# Finding the pressure that gives H4C9N2O (C2/m) a specified change in volume per atom

At which pressure does the change in volume per atom of H4C9N2O (C2/m) come to -4.2 %, within 0.4 %? Calculations with r2SCAN+D3(BJ), carried out in the unnamed code, are used to answer this. A run may be performed at each of the settings 0.5, 1, 1.5 and 2 GPa, but at no other setting.

At 1.5 GPa, the first calculation yields -7.0 %. The value is too low, but the direction in which to move is not yet known. A second run is therefore made at 2 GPa, giving -8.6 %. A straight line through the last two runs reaches the target at about 0.62 GPa. The nearest available setting is 0.5 GPa, which gives -2.9 %. Taking the last two runs and assuming a straight line, the target is expected near 0.84 GPa. The nearest possible setting is 1 GPa, and it gives -5.1 %. No available setting meets the target of -4.2 %. The neighbouring settings 0.5 GPa and 1 GPa bracket it, yet both results fall outside the tolerance. The nearest is 1 GPa, at -5.1 %, and linear interpolation between the two places the target at about 0.80 GPa.